Target: a volume per atom of 30.0 Å³ for Ge2BiSbTe5 (R3m), within 0.2 Å³. Setting: pressure. Method: rev-vdW-DF2 in Quantum ESPRESSO 7.5. Runs can be done only at 0, 1.5, 3 and 6 GPa, and at no other settings.

The first run, at 3 GPa, gives 29.0 Å³. The value so far is too low. Since pressure lowers the volume per atom, the next run uses 0 GPa, which gives 31.2 Å³. Drawing a straight line through the last two results puts the target near 1.6 GPa. We run the nearest available setting, 1.5 GPa, and get 30.0 Å³. This is close enough to 30.0 Å³, and the search ends.